For Li3Ag3Sn2 (Pmm2), the volume per atom depends on the biaxial strain in the (001) plane. Runs with PBE in the unnamed code find the biaxial strain in the (001) plane that gives 18.627 Å³, within 0.040 Å³. The choice of setting is limited to -2, -1, 0, +1 and +2 %.

The first run, at −2 %, gives 18.022 Å³.

The value so far is too low. Since stretching a crystal usually gives it more volume, the next setting is −1 %. It gives 18.204 Å³.

A linear estimate from the last two runs gives about +1.3 %. The run is made at +1 %, the nearest setting. Result: 18.606 Å³.

This is within the tolerance. The search ends.